## Crystals of space group P3m1 that contain nitrogen: selection by minimum direct gap

The aim was to find which of 8 crystals of space group P3m1 that contain nitrogen had a minimum direct gap of 1.6 eV, within 0.1 eV. The minimum direct gap was calculated with vdW-DF2 in SIESTA for one candidate at a time. The atomic positions and cell shapes were taken from an earlier relaxation with PBEsol.

For all candidates, the mean atomic mass was available beforehand. The values are listed below.

\begin{tabular}{lr}
\hline
candidate & mean atomic mass (u) \\
\hline
AlGaInN3 & 42.3 \\
GaInN2 & 53.1 \\
GaAlN2 & 31.2 \\
ScAl2N3 & 23.5 \\
Sc2AlGa3N6 & 34.2 \\
ScAlN2 & 25.0 \\
Al2GaBN4 & 23.8 \\
ScInN2 & 46.9 \\
\hline
\end{tabular}

Earlier work on crystals of space group P3m1 that contain nitrogen had shown a general tendency for a higher mean atomic mass to accompany a smaller minimum direct gap, and the search followed this tendency.

1. The search began with Al2GaBN4, which gave a minimum direct gap of 3.9 eV.
2. Being too high, the result led to the choice of ScInN2, a crystal with a higher mean atomic mass of 46.9 u, which yielded 1.8 eV.
3. To lower the result, a candidate with a higher mean atomic mass was selected, namely GaInN2 (53.1 u). It gave 0.4 eV.

After three runs, the search was closed without a result. The rule that guided it, applied to the values already obtained, called for a mean atomic mass between 46.9 u and 53.1 u. No candidate that remained untried fell within these bounds, and the nearest value found was 1.8 eV, for ScInN2.